The search varies the biaxial strain in the (001) plane until the strain normal to the plane of SrCu2O2 (I4_1/amd) matches -0.57 % within 0.10 %, using PBE in VASP 6.6.1. Runs are possible at -1.6, -0.8, +0.8 and +1.6 % only.

A first run at -1.6 % returns 1.17 %.

The current value is too high. It is known that a crystal that is stretched in a plane usually gets thinner across it. This points the search to +0.8 %, and the run there gives -0.56 %.

This meets the target of -0.57 % within the tolerance, so no further run follows.